So here's the problem: of 9 crystals of space group I2_12_12_1, which one has a maximum zone-centre phonon frequency without LO shift of 407 cm⁻¹, to within 20 cm⁻¹? We'll compute the maximum zone-centre phonon frequency without LO shift one candidate at a time, with SevenNet-l3i5 in SevenNet.

The mean atomic mass of every candidate is known in advance, so here it is.

| candidate | mean atomic mass (u) |
|---|---|
| GaInAsN | 68.37 |
| LiInSeS | 58.20 |
| ZnSiSbP | 61.55 |
| ZnGeSeC | 57.25 |
| ZnGeSbP | 72.69 |
| ZnSnAsP | 72.50 |
| MgZnSiO4 | 25.97 |
| LaGeNO2 | 51.51 |
| LiGaSeS | 46.92 |

Among crystals of space group I2_12_12_1, a higher mean atomic mass has mostly gone with a lower maximum zone-centre phonon frequency without LO shift in earlier results, so we can use the mean atomic mass as a guide. Let's begin with LaGeNO2. Its maximum zone-centre phonon frequency without LO shift is 796 cm⁻¹. Too high. We go to a higher mean atomic mass and take ZnGeSbP, whose mean atomic mass is 72.69 u. That gives 301 cm⁻¹. Using a straight line through the two latest results, we'd want a mean atomic mass of about 68.15 u. Among those left, GaInAsN is nearest at 68.37 u, and its result is 400 cm⁻¹. Since the result is within the tolerance of the target value, this is the crystal we wanted.